The biaxial strain in its plane at which the ionisation energy of Sb4Te3Se3 (single layer) reaches 5.308 eV, within 0.030 eV, was determined by calculations with PBE in VASP. Calculations are restricted to the settings -3, -1.5, 0, +1.5 and +3 %, and no others can be run.

The search was started at 0 %, where 5.109 eV was obtained. Too low a value was obtained, and one run does not show which way to go. A second run at +1.5 % gave 5.199 eV. From a straight line through the last two runs, the target is expected at about +3.3 %. The closest available setting is +3 %, and it gave 5.288 eV. The tolerance is met by this value, so the search was concluded.